Using MACE-MPA-0 in MACE, we look for the biaxial strain in the (001) plane that brings the volume per atom of Mn2Fe3Ni5 (P2/m) to 12.070 Å³, allowing a tolerance of 0.050 Å³. No settings other than -3, -1.5, 0, +1.5 and +3 % were considered in the runs.

At 0 %, the initial run returns 11.578 Å³. The current value is too low, and the physics offers a clear guide here: stretching a crystal usually gives it more volume. Following this, the search turns to +3 %, where the value is 12.036 Å³. With the result now inside the tolerance, the search ends. It required two runs in all.